Among 10 crystals of space group I4/mmm, I wanted to find one with a formation energy of -2.061 eV/atom, allowing 0.100 eV/atom. Rather than calculating all of them, I computed the formation energy with r2SCAN in the unnamed code for one candidate after another.

The following table summarises the mean nearest-neighbour distance of each candidate, taken from calculations carried out earlier.

| candidate | mean nearest-neighbour distance (Å) |
|---|---|
| NbMo2 | 2.75 |
| Cs3KI2Cl2 | 3.53 |
| LiAu2Sb2 | 2.93 |
| Ta8W | 2.82 |
| Na2La2Ti3O10 | 2.00 |
| Ti2CdSi | 2.76 |
| BaO2 | 1.88 |
| Ba2MnMoO6 | 2.14 |
| YNi2Si2 | 2.44 |
| ZrTa2Nb2N5 | 2.20 |

To choose among the candidates, I rely on a trend seen in earlier results for crystals of space group I4/mmm: where the mean nearest-neighbour distance is larger, the formation energy is mostly higher as well.

I began with NbMo2, for which the formation energy comes out as -0.116 eV/atom. As the value is too high, I went on to BaO2, whose mean nearest-neighbour distance of 1.88 Å is smaller. The calculation gives -2.088 eV/atom. That matches the target of -2.061 eV/atom, and the search among the crystals is complete.